Which share of Cu replaced by Au brings the formation energy of Zr3Cu4Pb2 (P-62m) to −0.1324 eV/atom, within 0.0080 eV/atom? Calculations with PBEsol in Quantum ESPRESSO 7.5 can answer this. Please keep in mind that only 0, 25, 50, 75 and 100 % can be computed. Intermediate settings are not accessible.

At 50 %, the calculation gives −0.2218 eV/atom. Too low, but with only one run the direction is unknown. A run at 100 % gave −0.2966 eV/atom. The last step went the wrong way, so the next run was at 25 %, on the other side. It gave −0.2051 eV/atom. Since the previous step helped but did not suffice, 0 % was tried next and gave −0.1315 eV/atom. The search ends here, with −0.1315 eV/atom at 0 %, after four runs.

Below is a summary of every run mentioned above, listed in the order in which it was made.

| share replaced (%) | formation energy (eV/atom) |
|---|---|
| 50 | −0.2218 |
| 100 | −0.2966 |
| 25 | −0.2051 |
| 0 | −0.1315 |